**Mean nearest-neighbour distance of AlGa2As3 (I-4m2) as a function of strain along [110] under uniaxial stress**

Calculations with TPSS in VASP 6.6.1 were run to find the strain along [110] under uniaxial stress that brings the mean nearest-neighbour distance of AlGa2As3 (I-4m2) to 2.478 Å, within 0.001 Å. Calculations can only be run at 0, +1, +2 and +3 %.

The search begins at 0 %, which gives 2.471 Å.

It is known that stretching a crystal usually moves its atoms apart. As the current value is too low, the next setting is +2 %, and it gives 2.478 Å.

With this, the search is complete after two runs.